# Determination of the strain along [110] under uniaxial stress that yields a prescribed transverse strain in In2SbAs (P-4m2)

Calculations with LDA in CP2K are used to find the strain along [110] under uniaxial stress for which In2SbAs (P-4m2) attains a transverse strain of -0.39 %, to within 0.04 %. The settings considered here are restricted to -1, -0.5, +0.5 and +1 %.

At +0.5 %, a value of -0.20 % is obtained.

It is known that a crystal that is stretched in one direction usually shrinks across it. With the current value too high, the calculation was therefore repeated at +1 %, which yielded -0.38 %. This lies within the tolerance, and the search was concluded after two runs.